At which biaxial strain in the (010) plane does the volume per atom of Al2InN3 (Cm) reach 11.85 Å³, within 0.04 Å³? I answer this question with MACE-MPA-0 calculations in MACE. I can only run the calculation at the following settings: -2.4, -1.2, 0, +1.2 and +2.4 %.

The first run, at -1.2 %, gives 12.02 Å³.

My result is too high at this point. Since stretching a crystal usually gives it more volume, the next setting should be -2.4 %. It gives 11.84 Å³. That meets the tolerance, and the search is complete.